To determine at which biaxial strain in the (0001) plane the in-plane stress of Ga2TeSe (P-3m1) comes to -1.119 GPa (within 0.200 GPa), we performed a series of PBE+D3(BJ) calculations with GPAW. Runs can be carried out only at -2, -1, +1 and +2 %, with no intermediate settings.

The search starts at +1 % with a result of 0.915 GPa.

So far the value is too high. It is known that more stretching needs more tensile stress, and the search therefore continues with -2 %, for which we obtain -2.095 GPa.

From a straight line through the last two points, the target should lie at roughly -1.0 %. The run at -1 %, the nearest setting available, yields -1.002 GPa.

This value is within the tolerance, so the search ends after three runs.